Choice of the pressure for a prescribed volume per atom of CaMg2Sb2 (P-3m1)

We determine the pressure at which the volume per atom of CaMg2Sb2 (P-3m1) reaches 26.1 Å³ within 0.2 Å³, using PBEsol calculations in VASP. Calculations are available only at the following settings: 0, 2, 4, 6 and 8 GPa.

Starting at 4 GPa, the calculation returns 25.7 Å³. The result so far is too low. Given that pressure lowers the volume per atom, 0 GPa is chosen next and yields 27.9 Å³. The target lies between the results at 0 GPa and 4 GPa. So the next run is at 2 GPa, between them. It gives 26.7 Å³. Neither 2 GPa nor 4 GPa, two neighbouring settings whose results enclose the target of 26.1 Å³, comes within the tolerance. 4 GPa is closest, with 25.7 Å³. By linear interpolation, the target would be reached at about 3.2 GPa.